## Which biaxial strain in the (001) plane gives Cr4Al3 (I4/mmm) the wanted quasiparticle mass enhancement

The task is to find the biaxial strain in the (001) plane that gives Cr4Al3 (I4/mmm) a quasiparticle mass enhancement of 1.539 within 0.006. Each run is a PBEsol+DMFT calculation in w2dynamics. These runs start from structures that had already been relaxed with r2SCAN. The DMFT results are for the paramagnetic state at 600 K. The set of possible settings is fixed: -1.6, -0.8, 0, +0.8 and +1.6 %.

The first run, at 0 %, gives 1.581.
The result lies above the target, so a second point is needed to find the direction. At −0.8 % the value is 1.563.
Linearly, the last two runs point to about −1.87 %. The nearest setting is −1.6 %, and the calculation there gives 1.537.
This is close enough to 1.539, and the search ends after three runs.